The mean nearest-neighbour distance of IrRu3O8 (P2/m) is to reach 1.8823 Å, within 0.0020 Å, by a suitable choice of share of Ru replaced by V. Calculations with LDA in the unnamed plane-wave code find it. We may compute the crystal at 0, 33.3, 66.7 and 100 % and at no other setting.

Run 1, at 0 %, gives 1.9184 Å. Since the first run sat at the end of the range and came out too high, the search can move in one direction only. Step: 33.3 %, giving 1.9022 Å.

A linear estimate gives about 74 %. The nearest setting that can be run is 66.7 %. It gives 1.8883 Å. Still short of the target in the right direction, we move further to 100 %. It yields 1.8832 Å. Close enough to 1.8823 Å, within the tolerance. Done.